We want the biaxial strain in the (111) plane at which BaS (rock salt) has an in-plane stress of -1.06 GPa, within 0.10 GPa. To find it, runs are made with PBE in VASP. Runs are possible at -1.5, -0.75, +0.75 and +1.5 % and at no other settings.

At +1.5 %, the starting point, the result is 1.02 GPa.

So far the result is too high. Given that more stretching needs more tensile stress, the setting on the side indicated is +0.75 %, and it yields 0.52 GPa.

Drawing a straight line through the last two results, we expect the target at about -1.62 %. The nearest setting we can use is -1.5 %. It gives -1.09 GPa.

This meets the target. The setting sought is -1.5 %, where the value is -1.09 GPa, and three runs were needed to find it.